## Finding the biaxial strain in the (0001) plane that gives CuAgCl2 (P3m1) a chosen maximum zone-centre phonon frequency without LO shift

The target is a maximum zone-centre phonon frequency without LO shift of 254.82 cm⁻¹ for CuAgCl2 (P3m1), with a tolerance of 0.80 cm⁻¹. Runs with GFN1-xTB in tblite are made at different values of the biaxial strain in the (0001) plane until it is met. Calculations are available only at -2.4, -1.2, 0, +1.2 and +2.4 %.

The first setting tried is +1.2 %. It gives 257.20 cm⁻¹.

The target lies below this value. A second run at −1.2 % is needed to see which way the value moves. It returns 265.37 cm⁻¹.

A linear estimate from the last two results points to about +1.9 %. The closest setting that can be used is +2.4 %. It yields 253.38 cm⁻¹.

The search ends without a setting inside the tolerance. The target of 254.82 cm⁻¹ falls between the results for the adjacent settings +1.2 % and +2.4 %. The better of these is +2.4 %, which gives 253.38 cm⁻¹. Interpolating linearly between them gives roughly +1.9 %.

The complete sequence of runs is given in the table that follows.

<table>
<tr><th>strain (%)</th><th>max. phonon at Γ, no LO shift (cm⁻¹)</th></tr>
<tr><td>1.2</td><td>257.20</td></tr>
<tr><td>−1.2</td><td>265.37</td></tr>
<tr><td>2.4</td><td>253.38</td></tr>
</table>